Searching crystals with the wurtzite structure for a target elastic constant C13

One at a time, 14 crystals with the wurtzite structure are calculated with MACE-MPA-0+D3(BJ) in MACE until one gives an elastic constant C13 of 36.11 GPa within 3.00 GPa.

Earlier calculations give the mean nearest-neighbour distance of each candidate, as listed below.

| candidate | mean nearest-neighbour distance (Å) |
|---|---|
| AgCl | 2.585 |
| CdS | 2.542 |
| GaP | 2.361 |
| BAs | 2.075 |
| InSb | 2.822 |
| ZnS | 2.332 |
| BP | 1.950 |
| BN | 1.553 |
| GaAs | 2.459 |
| InAs | 2.652 |
| AgH | 1.918 |
| CdSe | 2.657 |
| AgI | 2.812 |
| GaSb | 2.649 |

For crystals with the wurtzite structure, earlier results show that a larger mean nearest-neighbour distance mostly goes with a lower elastic constant C13. This trend guides the choice of the next candidate.

The first candidate, BN, gives an elastic constant C13 of 144.05 GPa. Since the value is too high, AgI is tried next, having a larger mean nearest-neighbour distance of 2.812 Å. It yields 25.59 GPa. A straight line through the last two results puts the target at a mean nearest-neighbour distance of about 2.700 Å. Closest among those left is CdSe (2.657 Å), which gives 31.31 GPa. Linear estimation from the latest pair suggests a mean nearest-neighbour distance near 2.527 Å, so CdS (2.542 Å) is next, yielding 40.72 GPa. Next comes AgCl, whose mean nearest-neighbour distance of 2.585 Å is closest to the linear estimate of 2.598 Å. Its result is 35.35 GPa. The result matches the target of 36.11 GPa, so this crystal is the one sought.